Take Zr2Si (I4/mcm). We change its thickness of a film with (101) faces until the density of states near the Fermi level is 0.78 states/eV per atom, within 0.01 states/eV per atom. The calculations are PBE, done in VASP. Before these calculations, the crystal structures had been relaxed. The method for that was PBEsol. Nothing between the listed points is computed. The available settings are 4.1, 6.2, 8.2 and 10.3 Å.

The first run is at 4.1 Å. It gives 1.06 states/eV per atom. With the extreme setting yielding an excessive value in the first run, the remaining candidates all lie on a single side. The subsequent calculation at 8.2 Å returns 0.88 states/eV per atom.

Right direction, too small a step. We push on to 10.3 Å. The result is 0.78 states/eV per atom. That is close enough to the target. The search took three runs.